Sought: a crystal among 12 crystals that contain aluminium with an effective hole mass of 0.403 mₑ, to within 0.010 mₑ. Calculations use rev-vdW-DF2 in Quantum ESPRESSO, one candidate after another. Each candidate's minimum direct gap is known from earlier calculations and appears in the following table.

```json
[
  {"candidate": "AlB3PN3 (Imm2)", "minimum direct gap (eV)": 2.158},
  {"candidate": "AlIn2Se3 (P1)", "minimum direct gap (eV)": 0.688},
  {"candidate": "AlSiPS (P3m1)", "minimum direct gap (eV)": 1.949},
  {"candidate": "AlGa2BN4 (P3m1)", "minimum direct gap (eV)": 2.494},
  {"candidate": "Al2TeSe (R3m)", "minimum direct gap (eV)": 1.165},
  {"candidate": "AlSbO3 (P4mm)", "minimum direct gap (eV)": 2.036},
  {"candidate": "Al2B4As3N3 (Amm2)", "minimum direct gap (eV)": 0.846},
  {"candidate": "AlInTeSe (P3m1)", "minimum direct gap (eV)": 0.336},
  {"candidate": "AlSnPS (P3m1)", "minimum direct gap (eV)": 0.730},
  {"candidate": "Al4B4AsN7 (Pmm2)", "minimum direct gap (eV)": 1.305},
  {"candidate": "Al2B2AsN3 (P-6m2)", "minimum direct gap (eV)": 0.648},
  {"candidate": "AlTe (C2/m)", "minimum direct gap (eV)": 1.600}
]
```

Earlier results for crystals that contain aluminium show that those with a larger minimum direct gap mostly have a larger effective hole mass, and this guides the choice. AlSnPS comes first. Its effective hole mass is 0.312 mₑ. Since the value is too low, Al2TeSe follows, with its larger minimum direct gap of 1.165 eV. The result is 0.332 mₑ. The result is too low. Next is AlTe, whose minimum direct gap is larger at 1.600 eV, and it gives 0.485 mₑ. By a straight line through the last two results, the target lies at a minimum direct gap of roughly 1.367 eV. Next is Al4B4AsN7 (1.305 eV), with a result of 0.399 mₑ. It is therefore the crystal that was sought, and no further candidates need checking.